To find which of 9 point defects in crystals that contain thallium reaches a defect formation energy of 0.989 eV within 0.100 eV, the candidates are calculated one by one with PBEsol in GPAW.

Earlier calculations give the outward shift of the neighbours of each candidate, as listed below.

| candidate | crystal structure | defect | mean outward shift of neighbours (Å) |
|---|---|---|---|
| TlMo3Te3 | P6_3/m | Te-on-Tl antisite, cell of 28 atoms | 0.0 |
| Na6TlBi | R-3m | Tl vacancy, cell of 31 atoms | 0.0 |
| CsTlICl | P4mm | Cs vacancy, cell of 31 atoms | 0.1 |
| ZnTl2GeSe4 | I-42m | Zn vacancy, cell of 31 atoms | 0.2 |
| LaTlSe2 | R-3m | La vacancy, cell of 27 atoms | 0.3 |
| Li5Tl2 | R-3m | Li vacancy (site 2 of 3), cell of 27 atoms | −0.1 |
| InTlS2 | R-3m | In vacancy, cell of 27 atoms | 0.2 |
| Al3Tl3SbAs2P3 | P31m | Tl vacancy (next to 3 P and 1 Sb), cell of 35 atoms | −0.3 |
| Ga2Tl2Te3Se | Fmm2 | Te vacancy (site 2 of 2), cell of 31 atoms | −0.2 |

Among point defects in crystals that contain thallium, a larger outward shift of the neighbours has mostly gone with a higher defect formation energy in earlier results, and the choice of candidates follows this. The first candidate is the Te-on-Tl antisite in TlMo3Te3, with a defect formation energy of 1.594 eV. Too high a result points to a smaller outward shift of the neighbours, and the Li vacancy in Li5Tl2, at −0.1 Å, is calculated next, yielding 0.986 eV. This crystal is therefore the one that was sought.